Finding the pressure that gives CuAu (P4/mmm) the wanted Drude plasma energy

The question is at which pressure the Drude plasma energy of CuAu (P4/mmm) reaches 8.701 eV, within 0.010 eV. We answer it with r2SCAN calculations in VASP. Runs exist for 0, 5, 10 and 20 GPa. Those are the only settings we can pick from.

So first we try 0 GPa. That gives 8.628 eV. So the opening run was at the edge of the range, and it gave too low a value. There is no room to go further out, which means every remaining candidate is on one side. We take 10 GPa next and get 8.739 eV. Using a straight line through the two latest runs, we'd expect the target at about 6.6 GPa. We run the nearest setting, 5 GPa, and get 8.696 eV. That meets the target of 8.701 eV within the tolerance. The search took three runs in total.

Putting it all together, this table shows each run in the sequence we did them.

```
pressure (GPa),Drude plasma energy (eV)
0,8.628
10,8.739
5,8.696
```